For BaZrO3 (cubic perovskite), the shear strain between [110] and [001] yielding a band gap of 3.14 eV to within 0.01 eV is sought. PBEsol calculations with VASP 6.6.1 are used for this purpose. Runs could be performed at 0, +1.5, +3 and +4.5 % only.

At 0 %, a value of 3.16 eV is obtained. The value from the first run at an extreme setting was found to be too high, which left settings on one side only. +1.5 % was taken next and gave 3.10 eV. No setting meets the tolerance. The neighbouring settings 0 % and +1.5 % give results either side of the target of 3.14 eV, but neither lies close enough. The nearer is 0 %, with 3.16 eV, and a straight line between the two results reaches 3.14 eV at about +0.5 %.